The search described here concerns the strain along [100] under uniaxial stress at which the density of W4MoN5 (Cm) attains 14.455 g/cm³, allowing a deviation of 0.007 g/cm³. It relies on calculations with PBE, run in VASP. Results can be obtained at -1, 0, +1 and +2 %, and at no other settings.

The search begins at +2 %, where the result is 14.363 g/cm³. The result so far is too low. The relation that stretching a crystal usually lowers its density determines the side on which the search continues, and the calculation at +1 % yields 14.411 g/cm³.

A linear estimate based on the last two results places the target near +0.1 %. The run is therefore made at 0 %, the closest available setting, and yields 14.457 g/cm³. This value lies within the tolerance, and the search concludes.